Worked exercise: searching crystals of four elements for a given volume per atom

The task is to find, among 9 crystals of four elements, one whose volume per atom is 29.0 Å³ to within 0.3 Å³. Each candidate is calculated in turn with revTPSS in VASP 6.6.1.

We already know the mean atomic mass of all candidates:

| candidate | structure | mean atomic mass (u) |
|---|---|---|
| Pb6TeSe3S2 | Cm | 139.32 |
| Nb3Co3Ru5Mo | Pmm2 | 88.07 |
| TiSnSeO2 | Pmm2 | 55.51 |
| LiAgB2O4 | I-4 | 25.05 |
| Hf2SiGeO8 | Imm2 | 48.81 |
| ZrTiPb2O6 | P4/mmm | 64.95 |
| Ti2MoSi4Ge2 | C222 | 49.92 |
| ZrHfSi2O8 | I-4 | 37.82 |
| LaScAl2O6 | Imm2 | 33.38 |

For crystals of four elements, earlier results suggest that the volume per atom tends to be larger when the mean atomic mass is higher. We let this guide the search.

1. A calculation for LaScAl2O6 comes first and yields 10.3 Å³.
2. Too low. We therefore choose Pb6TeSe3S2, whose mean atomic mass is higher (139.32 u), and find 29.2 Å³.

This is the crystal we were looking for, so the search ends after two runs.